Among 9 crystals of space group Pmm2, we look for a volume per atom of 13.5 Å³. Anything within 0.1 Å³ will do. The volume per atom comes from PBEsol calculations in VASP, done for one candidate after another. The mean atomic mass needs no new calculation. Here are the known values for all candidates.

| candidate | mean atomic mass (u) |
|---|---|
| TaVP2 | 73.46 |
| Ba3SrSn4O12 | 58.32 |
| HfNbSiGe | 93.03 |
| Zr3SiO8 | 35.81 |
| SrHf2PbO6 | 74.78 |
| CoNi2PdSi8 | 42.28 |
| NbPb2AsO6 | 67.82 |
| InAgTeSe | 107.32 |
| ZnAg6Sn | 103.91 |

Among crystals of space group Pmm2, a higher mean atomic mass mostly goes with a larger volume per atom. This guides our choice.

We start with TaVP2. The result is 14.3 Å³. Too high, so the next pick has a lower mean atomic mass. That is NbPb2AsO6, at 67.82 u, and it comes out at 14.4 Å³. NbPb2AsO6 did not behave as the rule of thumb predicts. Its result lies further from the target. So more than the mean atomic mass is at play. On to the next step. Since the value exceeds the target, the next candidate should have a lower mean atomic mass. This is Ba3SrSn4O12, at 58.32 u, which yields 14.0 Å³. Fit a straight line to the last two points. The target falls at a mean atomic mass of roughly 46.45 u. We pick CoNi2PdSi8 (42.28 u), the nearest one left. We get 13.5 Å³. We have found the crystal we were looking for. The search is over.